# Finding the strain along [0001] under uniaxial stress that gives Zn3Cd2Se2S3 (R3m) a chosen volume per atom

Which strain along [0001] under uniaxial stress gives Zn3Cd2Se2S3 (R3m) a volume per atom of 22.48 Å³, within 0.03 Å³? We find out by calculation with LDA in SIESTA. Runs are available only at -3, -1.5, 0, +1.5 and +3 %.

At -1.5 %, the first run yields 22.11 Å³. So far the value is too low. We know that stretching a crystal usually gives it more volume. The search therefore moves to 0 %. The result is 22.23 Å³. Draw a straight line through the last two results. It meets the target near +3.1 %. We run the nearest setting, +3 %, and get 22.49 Å³. The result is close enough to 22.48 Å³. The search is complete after three runs.